# Search over share of Se replaced by Te for a set formation energy of Sb2Se3 (single layer)

Sb2Se3 (single layer): which share of Se replaced by Te gives a formation energy of −0.02 eV/atom, to within 0.01 eV/atom? Calculations with PBE+D3 in SIESTA should answer this. We are restricted to 0, 33.3, 66.7, 83.3 and 100 %. Any other setting cannot be run.

First run at 66.7 %: −0.06 eV/atom. The value is too low, but a single run gives no direction. Tried 0 % next and got −0.17 eV/atom. Drawing a straight line through the last two points puts the target near 91 %. The closest setting on offer is 83.3 %. Result: −0.02 eV/atom. Inside the tolerance, so search finished. Total: three runs.